# Reaching a chosen density in C (diamond) by adjusting biaxial strain in the (001) plane

For C (diamond), we search for the biaxial strain in the (001) plane that yields a density of 3.38 g/cm³, allowing a deviation of 0.01 g/cm³. Each trial is a calculation with PBEsol in Quantum ESPRESSO 7.5. A run is possible at each of -1.5, 0, +1.5 and +3 %, and these are the only settings we can use.

At 0 %, the initial run gives a value of 3.56 g/cm³. The result up to this point is too high. It is known that stretching a crystal usually lowers its density, so the setting has to be shifted accordingly, and with +1.5 % the calculation gives 3.46 g/cm³. If the last two results are joined by a straight line, the target falls at about +2.7 %. The closest setting on offer is +3 %, which gives 3.38 g/cm³. Since this is within the tolerance, no further runs are needed, and the search ends after three runs.